Calculations with r2SCAN in VASP 6.6.1 are used to search 13 crystals of two elements for one with a Debye temperature of 416.20 K, within 20.00 K. Only one candidate is calculated at a time.

Earlier calculations provide the mean nearest-neighbour distance for every candidate, as given in the following table.

| candidate | mean nearest-neighbour distance (Å) |
|---|---|
| Si3C (P-4m2) | 2.06 |
| NiGe (CsCl type) | 2.54 |
| V2W (cubic Laves) | 2.61 |
| PtW3 (Pm-3n) | 2.58 |
| VN (rock salt) | 2.05 |
| BeSe (zinc blende) | 2.24 |
| CuI (zinc blende) | 2.61 |
| Cu2Ge (antifluorite) | 2.44 |
| CoSi (P2_13) | 2.29 |
| SiGe (P6_3mc) | 2.39 |
| VNi2 (Immm) | 2.50 |
| Zr3Pd5 (P4/mmm) | 2.80 |
| Y2O3 (P-3m1) | 2.27 |

For crystals of two elements, earlier results indicate that the Debye temperature is mostly lower where the mean nearest-neighbour distance is larger. This trend is used in choosing the next candidate.

1. For Zr3Pd5, taken first, the Debye temperature comes out as 294.80 K.
2. A value below the target calls for a crystal with a smaller mean nearest-neighbour distance. The choice falls on V2W (2.61 Å), which yields 411.92 K.

This crystal is therefore the one sought, and the search is ended.